### Finding the pressure at which Hf2WSiO8 (Pm) reaches a target lattice parameter c

To find the pressure that brings the lattice parameter c of Hf2WSiO8 (Pm) to 9.261 Å (tolerance 0.006 Å), we ran a series of vdW-DF-C09 calculations in SIESTA 5.4.2. Within this study, runs can be made at 0, 1.5, 3 and 4.5 GPa and at no other setting.

A first calculation at 0 GPa results in 9.374 Å. At this stage the result was too high. It is known that pressure usually shortens the lattice parameters, so 3 GPa was chosen next, giving 9.306 Å. The linear estimate from the last two runs is about 5.0 GPa. Choosing the nearest setting, 4.5 GPa, gives 9.260 Å. No further settings were tried, as this value falls within the tolerance. The search thus required three runs.